Finding the right shear strain between [001] and [110] for the mean nearest-neighbour distance of CdTe (zinc blende)

Our aim was to tune the shear strain between [001] and [110] until the mean nearest-neighbour distance of CdTe (zinc blende) came within 0.0007 Å of 2.8383 Å. All runs were done in VASP with MS-B86bl. The calculations could be done at 0, +1.5, +3 and +4.5 % only.

At 0 %, the result is 2.8482 Å. The value from the first run, at the extreme setting, was too high. With only one direction left to go, we moved on to +1.5 %. This run gave 2.8432 Å. Following a straight line through the two latest points, the target should be at roughly +3.0 %. At +3 %, the closest setting available, we get 2.8387 Å. This is close enough to 2.8383 Å, and we are done after three runs.